## Which of the crystals of space group R-3m meets a target effective electron mass

This search looks for an effective electron mass of 0.64 mₑ, within 0.02 mₑ, among 11 crystals of space group R-3m, calculating one candidate at a time with LDA in VASP.

From earlier calculations, the candidates have the following band gaps:

```
candidate,band gap (eV)
LiBiF4,4.2
AlBN2,2.9
KYTe2,1.0
RbYTe2,1.0
RbLaO2,3.2
RbKSn2O3,0.8
K2TaNbO6,1.8
ZnGeN2,0.8
MgCN2,3.5
AlAuO2,0.8
CsYTe2,1.0
```

Earlier results for crystals of space group R-3m show that a larger band gap mostly goes with a larger effective electron mass. This guides the choice.

For ZnGeN2, the first candidate, the effective electron mass comes out as 0.44 mₑ. This is too low, so the next candidate has a larger band gap: K2TaNbO6, at 1.8 eV. It gives 0.38 mₑ. For K2TaNbO6, the result moved away from the target. The band gap is only a rough guide, and another candidate comes next. A larger band gap should raise the result, so AlBN2 (2.9 eV) follows and gives 0.45 mₑ. Below the target. Next is MgCN2, whose band gap is larger at 3.5 eV, giving 0.93 mₑ. Linear estimate: a band gap of about 3.1 eV. Nearest remaining candidate: RbLaO2, at 3.2 eV, giving 0.65 mₑ. With this result, the crystal sought is found after five runs.